For NbReS4 (single layer), the aim was to find the biaxial strain in its plane at which the mean nearest-neighbour distance came to 2.4011 Å, to within 0.0010 Å. This was done by calculations with PBEsol, using VASP. Only the settings 0, +1.2, +2.4 and +4.8 % were open to calculation.

The value obtained in the first run, at 0 %, was 2.3907 Å. The value obtained so far was too low. Since stretching a crystal usually moves its atoms apart, the next run used +1.2 %, which gave 2.3973 Å.

The last two runs, joined by a straight line, pointed to about +1.9 %. The next run was therefore made at +2.4 %, the nearest setting available, and gave 2.4043 Å. No setting met the tolerance. The target of 2.4011 Å fell between the results for the adjacent settings +1.2 % and +2.4 %, of which +2.4 % came closer with 2.4043 Å. Linear interpolation placed the target at about +1.9 %.

The following table gathers all the runs in the order in which they were made.

```
strain (%),mean nearest-neighbour distance (Å)
0,2.3907
1.2,2.3973
2.4,2.4043
```